## Which of the single layers has the wanted ionisation energy

Which of 10 single layers has an ionisation energy of 6.278 eV, within 0.080 eV? The ionisation energy is calculated for one candidate at a time, with LDA in VASP 6.6.1. The structures come from an earlier relaxation with PBE.

The table below gives the band gap for each candidate. The values come from earlier calculations.

```
candidate	band gap (eV)
MoO3	1.9
NbInS4	0.2
MgSnI6	1.0
MgSnI4Br2	1.2
Sc2SnTe4	0.6
CaCdBr4	3.1
Sr3CaCd4Br16	3.0
Mo2TeS3	1.5
ZnHgI4	1.9
Hf3SeS5	0.9
```

Among single layers, earlier results link band gap and ionisation energy. A larger band gap mostly means a higher ionisation energy. We pick candidates on that basis.

1. MgSnI6 is calculated first. Its ionisation energy is 6.611 eV.
2. The value is too high. A smaller band gap should help, so we try Sc2SnTe4 (0.6 eV). It gives 5.377 eV.
3. From the last two results, a straight line points to a band gap near 0.9 eV. Hf3SeS5 is nearest among the rest, at 0.9 eV. It gives 6.310 eV.

So this is the crystal we wanted. It meets 6.278 eV.